Searching over the biaxial strain in the (001) plane to reach a target density for ZrHfTi2Si8 (Amm2)

Our goal was a density of 5.32 g/cm³, within 0.01 g/cm³, for ZrHfTi2Si8 (Amm2). The question was which biaxial strain in the (001) plane gave this, and we found out by calculation with r2SCAN in VASP. We restricted ourselves to -2, -1, 0, +1 and +2 %, because no calculations could be carried out at any other setting.

We began with a run at -1 %, which gave 5.39 g/cm³. At this point the value was too high. We knew that stretching a crystal usually lowers its density, so we chose +1 % as the next setting, on the side that this pointed to. It gave 5.26 g/cm³.

We drew a straight line through the last two results. It crossed the target at about +0.1 %, so we ran the nearest available setting, 0 %, and got 5.32 g/cm³. With 5.32 g/cm³ at 0 %, we had reached the target of 5.32 g/cm³. The search took three runs.